The biaxial strain in the (0001) plane at which the volume per atom of Ti2TaNbN4 (R3m) equals 9.841 Å³, to within 0.020 Å³, is found by calculations in VASP 6.6.1 with PBEsol. The calculations are restricted to the settings -1.6, -0.8, 0, +0.8 and +1.6 %.

A first calculation at +0.8 % returns 9.998 Å³. With the value too high, the next setting is chosen on the side indicated by physics: stretching a crystal usually gives it more volume. This gives 0 %, with the result 9.921 Å³. A straight line through the last two runs reaches the target at about −0.83 %. The nearest available setting is −0.8 %, which gives 9.844 Å³. The tolerance is met, so no further run is needed.

The complete sequence of runs is given in the following table.

```
strain (%)	volume per atom (Å³)
0.8	9.998
0	9.921
-0.8	9.844
```